The task in this entry is to find the pressure at which the minimum direct gap of RbPbI2Br (P4/mmm) comes to 1.38 eV, with a tolerance of 0.03 eV. I use SCAN in VASP. Only the settings 0, 1, 2 and 3 GPa are open to calculation.

Beginning with 0 GPa, I get 1.55 eV. The first run used a setting at one end of the available range, and its result was too high. Only the settings on one side of it are left, so I run 2 GPa next. It gives 1.21 eV.

From the last two runs, a straight line points to about 1.0 GPa. At 1 GPa, the nearest available setting, the result is 1.37 eV. This meets the target of 1.38 eV within the tolerance, so no further run is needed.